Question: at what strain along [001] under uniaxial stress is the minimum direct gap of FeSe2 (Pnnm) equal to 1.62 eV, within 0.01 eV? Method: GLLB-SC calculations with GPAW. All structures had first been relaxed with a separate method, PBEsol. Only the settings -2, -1, 0, +1 and +2 % are available for runs.

We start at 0 % and get 1.55 eV. The value is too low. With only one run we cannot yet tell which direction raises it, so a second run follows at -2 %: 1.46 eV. A linear estimate from the last two runs points to about +1.6 %, so we run at +2 %, the closest setting, and get 1.62 eV. This is within the tolerance, so the search stops here.